Candidates from a set of 9 crystals that contain titanium are calculated one at a time with PBEsol in the unnamed code, until one shows a longitudinal speed of sound of 5.8 km/s within 0.1 km/s.

The following table gives the mean nearest-neighbour distance of each candidate as obtained in earlier calculations.

```
candidate            mean nearest-neighbour distance (Å)
Ti4Pt4SiGe3 (P-43m)                               2.5420
TiMo3 (Cmmm)                                      2.6885
TiVC2 (P4/mmm)                                    2.0958
TiMo (Cmmm)                                       2.6395
HfTi2N3 (I4/mmm)                                  2.0872
TiV2C2 (R-3m)                                     2.0234
TiGa2Ag (I-4m2)                                   2.7196
TiGe3N4O2 (P1)                                    1.7969
Ti2V2Si4As3P (I4mm)                               2.5146
```

We rely on earlier results for crystals that contain titanium, in which a larger mean nearest-neighbour distance mostly accompanies a lower longitudinal speed of sound, to select among the candidates. The first candidate, HfTi2N3, gives 7.8 km/s. Being above the target, this points to a crystal with a larger mean nearest-neighbour distance, and Ti2V2Si4As3P, at 2.5146 Å, yields 7.5 km/s. The value exceeds the target, and we choose TiGa2Ag, whose mean nearest-neighbour distance is larger at 2.7196 Å. It gives 4.8 km/s. A linear estimate from the last two points suggests a mean nearest-neighbour distance near 2.6437 Å. The closest remaining candidate is TiMo, at 2.6395 Å, giving 5.8 km/s. The result identifies this crystal as the one sought.